This section finds the biaxial strain in the (010) plane at which FeNiB (Fmmm) has a maximum atomic spin moment of 1.75 μB, within 0.01 μB. The runs use optB88-vdW in VASP 6.6.1. These calculations start from structures relaxed with PBE. The calculations cover only the settings -3, -2, -1 and 0 %.

Starting at -3 %, the value is 1.57 μB. The opening run used the extreme setting at one end. Its result was too low. So the search moves inward to -1 %. This gives 1.69 μB. A straight line through the last two points crosses the target at about 0.0 %. The run at 0 %, the nearest setting, gives 1.74 μB. This lies close enough to the target of 1.75 μB. The search stops after three runs.